# CdS (rock salt): reflectance at 589 nm as a function of share of Cd replaced by Hg

Calculations with r2SCAN, performed in VASP 6.6.1, were used to establish at which share of Cd replaced by Hg the reflectance at 589 nm of CdS (rock salt) came to 35.25 % within a tolerance of 0.50 %. No settings other than 0, 25, 50, 75 and 100 % could be used for the runs.

The search began at 50 %, where the result was 30.24 %.

Being too low, the result called for a second run, since one run alone did not indicate the direction. At 75 %, the value was 32.84 %.

A linear estimate put the target at approximately 98 %. The closest setting that could be used was 100 %, where the result was 35.36 %.

This met the target of 35.25 % within the tolerance, and no further runs were made.